## A wanted mean nearest-neighbour distance for HfSeS (P3m1) by adjusting the biaxial strain in the (0001) plane

At which biaxial strain in the (0001) plane does the mean nearest-neighbour distance of HfSeS (P3m1) reach 2.566 Å, within 0.001 Å? Runs with PBE+D3(BJ) in GPAW 26.7.0 answer this. The available settings are -3.6, -2.4, -1.2 and 0 %. No other setting can be run.

At 0 %, the first calculation gives 2.583 Å.

It is known that stretching a crystal usually moves its atoms apart. Because the current value is too high, the next run used -2.4 % and obtained 2.566 Å. That result is within the tolerance, and the search stops after two runs.